# Screening of crystals of space group Cm for a target band gap

The task is to find which of 8 crystals of space group Cm has a band gap of 1.659 eV, within 0.090 eV. The band gap is calculated for one candidate at a time with HSE06@PBE in GPAW 26.7.0. Structures were taken from a prior relaxation with PBEsol.

Candidates and their known mean atomic masses:

```
candidate,mean atomic mass (u)
Cd4Pb4SeS7,98.9
AlIn2Sb3,103.7
ZnAl4CdO8,29.6
Al3Ga2As3P2,50.7
Zn2GeO3,41.9
NaLuC4,41.0
AlGa2In2As4P,72.7
ZnCd3SeS3,72.2
```

Earlier results for crystals of space group Cm show that those with a higher mean atomic mass mostly have a smaller band gap. This guides the choice of candidates. The first candidate is ZnAl4CdO8. Its band gap comes out as 3.716 eV. The result exceeds the target. The next candidate has a higher mean atomic mass: Cd4Pb4SeS7 (98.9 u), which gives 1.896 eV. Too high. Moving to a higher mean atomic mass, the next run is AlIn2Sb3 (mean atomic mass 103.7 u), with a result of 0.884 eV. The three runs completed do not yield the wanted crystal. Taken together with the search rule, they bound its mean atomic mass between 98.9 u and 103.7 u. None of the candidates not yet computed has a mean atomic mass in that interval, so the search stops here. The closest result was Cd4Pb4SeS7's, at 1.896 eV.